## ZnTe (zinc blende): minimum direct gap as a function of strain along [110] under uniaxial stress

The question is at which strain along [110] under uniaxial stress the minimum direct gap of ZnTe (zinc blende) reaches 0.68 eV, within 0.01 eV. Calculations with LDA in Elk answer it. These calculations start from structures relaxed with PBE. Only the settings -4.5, -3, -1.5 and 0 % are available for runs.

Run one is at -3 %. It gives 0.75 eV. The result is too high. A second point is needed to find the direction. At -1.5 % the value is 0.80 eV. The last two runs define a straight line. It meets the target at about -5.1 %. At -4.5 %, the nearest setting, the value is 0.68 eV. This is close enough to the target. No further runs are needed.